## Finding the biaxial strain in the (001) plane that gives a target band gap for Cs2HgF4 (I4/mmm)

Question: at what biaxial strain in the (001) plane does the band gap of Cs2HgF4 (I4/mmm) reach 1.618 eV, within 0.040 eV? I answered this with LDA calculations in the unnamed plane-wave code. There are no runs outside -3, -1.5, 0, +1.5 and +3 %, so intermediate settings cannot be checked.

The initial calculation at 0 % gives 1.857 eV.
Too high. With a single point the direction is unknown, so a second run at +3 %: 2.188 eV.
From a linear estimate the target lies at about -2.2 %, so next is -1.5 %, the closest available. It gives 1.645 eV.
That is within the tolerance of the target, so the search stops here after three runs.